The goal is a mean nearest-neighbour distance of 1.8661 Å for TiSi3O8 (P3m1), with a tolerance of 0.0100 Å. We vary the share of Si replaced by Sn and calculate each case with rigid-ion Morse in LAMMPS 22 Jul 2025. The choice is restricted. Runs are possible at 0, 33.3, 66.7 and 100 %, and not at values in between.

The first run, at 66.7 %, gives 1.7307 Å.

We are below the target so far. To learn which way to go, we calculate at 100 % as well, which gives 1.8597 Å.

This is within the tolerance of the target, so the search ends after two runs.